The search covers 14 films with (111) faces. Target: an electron affinity of 3.943 eV, within 0.200 eV. Each candidate is calculated in turn, with HSE06 in VASP. All crystal structures come from an earlier relaxation with PBEsol. The table lists the band gap for each candidate. The values come from earlier calculations.

```
candidate      crystal structure                               film  band gap (eV)
Si(111)                  diamond                    9.4 Å, H-capped          1.762
Ge3Br(111)                     –  10 Å, H-capped, Br at the surface          0.961
Sr3Cl2F4(111)                  –            10 Å, Cl at the surface          6.918
Ag2O(111)                  Pn-3m                              5.4 Å          1.656
SrF2(111)                      –             10 Å, F at the surface          8.249
Ge4Br(111)                     –  13 Å, H-capped, Br at the surface          0.906
Cs2TiCl6(111)              Fm-3m                              5.9 Å          3.774
CeO2(111)               fluorite                              6.2 Å          3.531
Si3Br(111)                     –   9 Å, H-capped, Br at the surface          1.568
Cs2GeCl6(111)              Fm-3m                              5.9 Å          3.871
Ge3F(111)                      –   10 Å, H-capped, F at the surface          0.931
Cu2O(111)                  Pn-3m                              4.9 Å          2.045
Si3Cl(111)                     –   9 Å, H-capped, Cl at the surface          1.620
CaF2(111)               fluorite                              6.2 Å          8.471
```

Earlier results cover films with (111) faces. In these, the electron affinity is mostly smaller where the band gap is larger. The search uses this as a guide.

The search starts with Cs2GeCl6(111). The result is 3.675 eV.

The result is too low. Next is CeO2(111), with a smaller band gap (3.531 eV). It gives 3.561 eV.

CeO2(111) breaks the rule of thumb. Its result lies further from the target. So the band gap is not all that counts. With the result too low, Cu2O(111) is calculated next, as its band gap of 2.045 eV is smaller. The value obtained is 3.933 eV.

This is the crystal sought. The search ends after three runs.